### Finding a wanted density of states near the Fermi level among films that contain nickel

Which of 10 films that contain nickel reaches a density of states near the Fermi level of 1.266 states/eV per atom, within 0.030 states/eV per atom? PBE calculations in VASP test one candidate at a time. Earlier calculations already provide the mean nearest-neighbour distances of the candidates, shown here:

| candidate | crystal structure | film | mean nearest-neighbour distance (Å) |
|---|---|---|---|
| MnNi(110) | P4/mmm | 8.2 Å | 2.4760 |
| CoNiCuSn(010) | P2_1/m | 4.3 Å | 2.4831 |
| Ni2PI(010) | Cm | 5.6 Å | 2.2733 |
| NiPtSi(110) | I-4m2 | 5.9 Å | 2.3607 |
| Al3Ni2(10-10) | P-3m1 | 7.0 Å | 2.3806 |
| Fe2Ni9Pt(0001) | P-3m1 | 6.2 Å | 2.5189 |
| MgNiO2(001) | – | 8 Å, Mg at the surface | 2.0927 |
| NbNi2Ge(100) | Pmmn | 4.0 Å | 2.4398 |
| AlNi(001) | P2_13 | 4.6 Å | 2.3747 |
| TiZnNiCu(110) | P4mm | 6.5 Å | 2.4908 |

Since a larger mean nearest-neighbour distance has mostly meant a higher density of states near the Fermi level for films that contain nickel in earlier results, the next candidate is picked by its mean nearest-neighbour distance. First candidate: MgNiO2(001), with a density of states near the Fermi level of 0.130 states/eV per atom. Since the result falls short of the target, the next candidate is chosen with a larger mean nearest-neighbour distance. This is TiZnNiCu(110), with a mean nearest-neighbour distance of 2.4908 Å, and its calculation yields 0.771 states/eV per atom. To go up, the next choice is Fe2Ni9Pt(0001), whose mean nearest-neighbour distance of 2.5189 Å is larger. It gives 1.274 states/eV per atom. Fe2Ni9Pt(0001) gives 1.274 states/eV per atom and meets the target, after three runs.